This search looks among 11 crystals of three elements for one with a minimum direct gap of 3.93 eV, within 0.20 eV. Candidates are calculated one by one with QSGW in VASP 6.6.1. These calculations start from structures relaxed with a different method, r2SCAN.

All candidates have a known mean atomic mass. The table gives these values.

```
candidate,mean atomic mass (u)
ZnGeO3 (R-3),37.20
LaAlO3 (R-3c),42.78
ZnPbO3 (R-3),64.12
YCuO2 (P6_3/mmc),46.11
KNbO3 (R3m),36.00
Ca2CdO3 (P-3m1),40.09
NbTlPt (half-Heusler),164.12
TiZnO3 (R-3),32.25
LiAlS2 (I-42d),24.51
HfAl2Ru (F-43m),83.38
MgMoN2 (P6_3/mmc),37.07
```

For crystals of three elements, earlier results link the mean atomic mass and the minimum direct gap. A higher mean atomic mass mostly means a smaller minimum direct gap. The choice of candidates follows this rule.

We start with TiZnO3, which gives 6.06 eV. This is too high, so the next candidate has a higher mean atomic mass: ZnPbO3, with 64.12 u. It gives 2.22 eV. A linear estimate from the last two results gives a mean atomic mass of about 49.93 u. The closest remaining candidate is YCuO2, at 46.11 u. It gives 5.29 eV. The search is complete, and it found nothing. Following the search rule, the wanted crystal should have a mean atomic mass from 46.11 u to 64.12 u. Not one of the untried candidates lies in this span. Over three runs, the closest value was 5.29 eV, for YCuO2.